Which biaxial strain in the (10-10) plane brings the volume per atom of AgBiSe2 (R-3m) to 25.45 Å³, give or take 0.03 Å³? The answer comes from PET-OMat-S calculations in UPET 0.3.1. The data set covers -0.8, 0, +0.8 and +1.6 % and no intermediate settings.

A first calculation at 0 % yields 25.25 Å³. It is known that stretching a crystal usually gives it more volume. With the current value too low, the next setting is +1.6 %, and it gives 25.65 Å³. A linear estimate from the previous two runs gives about +0.80 %. Next comes +0.8 %, the nearest available setting, with 25.45 Å³. That result is close enough to 25.45 Å³, and the search stops after three runs.